At which pressure does the volume per atom of Si3Ge4Sn2C (P3m1) reach 22.395 Å³, within 0.100 Å³? Calculations with PBE in GPAW are used to find out. Only the settings 0, 2, 4 and 8 GPa can be computed.

The search begins at 4 GPa, which gives 21.230 Å³.

The value so far is too low. Since pressure lowers the volume per atom, the next setting is 0 GPa. It gives 22.451 Å³.

The target was 22.395 Å³. This result is within the tolerance, so no further run is needed.